Candidates from a set of 10 crystals that contain germanium are calculated in turn, with PBE in VASP 6.6.1, until one has a mean nearest-neighbour distance within 0.04 Å of 2.55 Å. The candidates and their known mean atomic masses are listed here.

| candidate | mean atomic mass (u) |
|---|---|
| Ti4Si7Ge (C2) | 38 |
| VW2Ge6 (C2/m) | 95 |
| RbKGeF6 (P3m1) | 35 |
| Al2Ga2GeO8 (Cm) | 30 |
| Hf2Ti2Si3Ge (Pm) | 76 |
| SiGe3N4O2 (P1) | 33 |
| GeC7 (P-43m) | 20 |
| GeSnC14 (P-4m2) | 22 |
| GeSn3O8 (Cmmm) | 46 |
| Si5GeN8 (I-4) | 23 |

The choice is guided by earlier results for crystals that contain germanium. In these, a higher mean atomic mass mostly accompanies a larger mean nearest-neighbour distance. Starting with GeSnC14, the result is 1.67 Å. Since the value is too low, the search moves to a higher mean atomic mass. Hf2Ti2Si3Ge, with 76 u, gives 2.57 Å. The result matches the target of 2.55 Å within the tolerance. This crystal is the one looked for.